Using HSE03 in VASP 6.6.1, the ionisation energy of 16 films that contain tellurium is calculated one at a time until one comes to 5.03 eV, within 0.06 eV. The crystal structures were relaxed beforehand with a different method, PBEsol. Earlier calculations give the band gap for every candidate, as follows:

```
candidate,crystal structure,film,band gap (eV)
Zn5TeSe2S2(100),Imm2,4.0 Å,2.61
Hg3Te2Se(100),I-4m2,6.8 Å,1.10
Ag6TeO6(11-20),R-3,5.1 Å,0.79
Te2Se(100),C2,10.8 Å,0.94
GeSnTeSe(11-20),R3m,4.2 Å,1.13
Pb2TeS(110),P4/mmm,9.4 Å,0.51
Zn2TeS(11-20),P3m1,6.1 Å,2.82
PbTe(100),NiAs type,4.5 Å,1.33
MgZnHgTe3(100),Imm2,11.2 Å,1.80
HgTe(10-10),wurtzite,16.0 Å,0.62
CdTe(11-20),wurtzite,9.2 Å,2.30
GeSnTe2(010),Cm,4.3 Å,0.76
ScAlTeC(11-20),R3m,15.2 Å,0.94
Cd2TeS(11-20),–,"8 Å, Te at the surface",2.58
Ge2SnTe3(010),Cm,8.5 Å,0.81
Pb5TeSe2S2(11-20),R-3m,8.6 Å,1.48
```

For films that contain tellurium, earlier results suggest that the band gap and the ionisation energy mostly rise together: a larger band gap tends to mean a higher ionisation energy. I chose the candidates with this in mind. I started with GeSnTeSe(11-20), which gave 4.88 eV. Since the result is below the target, I moved to a larger band gap and took PbTe(100) (1.33 eV), which gave 5.02 eV. That matches the target of 5.03 eV within the tolerance, so this is the crystal I was looking for. It took two runs to find it.